Among crystals of space group Cm that contain phosphorus, one crystal with the wanted transverse speed of sound

Calculations with MACE-MPA-0 in MACE are made for one candidate after another, to find which of 11 crystals of space group Cm that contain phosphorus has a transverse speed of sound of 2.951 km/s within 0.050 km/s. Earlier calculations give the volume per atom of each candidate, listed below.

```
candidate       volume per atom (Å³)
Al4SbAsP2                       23.2
Al8In2Sb2As3P5                  24.0
AlGa3In2As5P                    25.1
AlB5As2P4                       13.5
AlGa5As2P4                      21.7
Nb4AsP3                         16.0
TaNbWAsP2                       15.6
Al3AsP2                         21.5
Al3GaInAs3P2                    23.4
B4SbAsP2                        13.9
Ga4SbAsP2                       23.6
```

Within crystals of space group Cm that contain phosphorus, earlier data show that crystals with a larger volume per atom mostly have a lower transverse speed of sound. This is used to direct the search.

First, Ga4SbAsP2 is calculated, giving 2.621 km/s.

The value lies below the target. The next candidate has a smaller volume per atom: Al3AsP2, at 21.5 Å³, which gives 3.701 km/s.

A linear estimate places the target at a volume per atom of about 23.0 Å³. Among the remaining candidates, Al4SbAsP2 is nearest with 23.2 Å³, and its result is 3.223 km/s.

Since the result is too high, Al3GaInAs3P2 is chosen next for its larger volume per atom of 23.4 Å³. The result is 2.989 km/s.

With the target at 2.951 km/s, this result is close enough, and the search concludes with this crystal.